## Step by step: screening crystals of two elements for their maximum zone-centre phonon frequency without LO shift

The task is to pick, from 14 crystals of two elements, the one whose maximum zone-centre phonon frequency without LO shift is 226 cm⁻¹ within 10 cm⁻¹. We work through the candidates one by one, using PBE+D3(BJ) in GPAW 26.7.0.

The table below lists the mean nearest-neighbour distance of each candidate, taken from earlier calculations.

| candidate | structure | mean nearest-neighbour distance (Å) |
|---|---|---|
| WS2 | R3m | 2.4076 |
| Sb2S3 | R-3m | 2.7029 |
| ZrTe2 | CdI2 type | 2.8811 |
| VS2 | CdI2 type | 2.3373 |
| InP | zinc blende | 2.5487 |
| BP | zinc blende | 1.9523 |
| SiTe2 | Ibam | 2.5378 |
| NbS2 | CdI2 type | 2.4668 |
| HgS | wurtzite | 2.5665 |
| NbSe2 | R-3m | 2.5938 |
| MgTe | wurtzite | 2.7740 |
| MgI2 | CdI2 type | 2.9121 |
| NiTe2 | CdI2 type | 2.5692 |
| SnO | Pmn2_1 | 2.1425 |

For crystals of two elements, earlier results suggest that a larger mean nearest-neighbour distance usually goes with a lower maximum zone-centre phonon frequency without LO shift. This helps us decide which candidate to try. First up is SnO, for which we obtain 475 cm⁻¹. To bring the value down toward the target, we try HgS, with a larger mean nearest-neighbour distance of 2.5665 Å. The result is 282 cm⁻¹. A linear estimate from the last two results suggests a mean nearest-neighbour distance of about 2.6895 Å. Among the crystals still left, Sb2S3 is nearest, at 2.7029 Å. Its result is 287 cm⁻¹. With Sb2S3, the search moved away from the target despite the rule of thumb. The mean nearest-neighbour distance does not decide everything, and we continue. We are above the target, so we go to MgTe, whose mean nearest-neighbour distance of 2.7740 Å is larger. This gives 269 cm⁻¹. We are above the target, so we go to ZrTe2, whose mean nearest-neighbour distance of 2.8811 Å is larger. This gives 223 cm⁻¹. This lies within the tolerance, so the search ends with this crystal.